**Matching a wanted elastic constant C44 across crystals with the antifluorite structure**

Which of 10 crystals with the antifluorite structure has an elastic constant C44 of 27.5 GPa, within 1.0 GPa? We calculate the elastic constant C44 for one candidate at a time, with PBEsol in CP2K 2026.2. The table below shows the volume per atom for each candidate, taken from earlier calculations.

| candidate | volume per atom (Å³) |
|---|---|
| Ga2Pt | 17.4 |
| Co2P | 11.1 |
| Rh2As | 15.4 |
| Rh2Sb | 18.3 |
| Ga2Au | 18.8 |
| Al2Au | 18.1 |
| In2Au | 23.3 |
| Al2Ni | 15.0 |
| Al2Cu | 15.9 |
| In2Pt | 21.8 |

Earlier results for crystals with the antifluorite structure show that those with a larger volume per atom mostly have a lower elastic constant C44. We use this to guide the choice. We start with In2Au. The result is 25.7 GPa. Below the target. Next comes Ga2Au, with a smaller volume per atom of 18.8 Å³. It gives 36.1 GPa. A straight line through the last two results puts the target at a volume per atom of about 22.5 Å³. In2Pt comes nearest among those left, with 21.8 Å³. It gives 32.1 GPa. The search ends here without a match. The results so far and the search rule place the wanted volume per atom between 21.8 Å³ and 23.3 Å³. No untried candidate falls in that range. The closest result is that of In2Au, with 25.7 GPa.